Tuning the mean nearest-neighbour distance of TiVP2 (Imm2) by biaxial strain in the (010) plane

Exercise: at which biaxial strain in the (010) plane does the mean nearest-neighbour distance of TiVP2 (Imm2) reach 2.4402 Å, within 0.0009 Å? We answer this with SevenNet-0 calculations in SevenNet. Consider only 0, +0.8, +1.6 and +2.4 %, since runs at any other setting are not possible here.

We begin at 0 % and obtain 2.4277 Å.

The value so far is too low. Since stretching a crystal usually moves its atoms apart, the next setting is +1.6 %. It gives 2.4397 Å. This meets the target of 2.4402 Å within the tolerance. The search ends after two runs.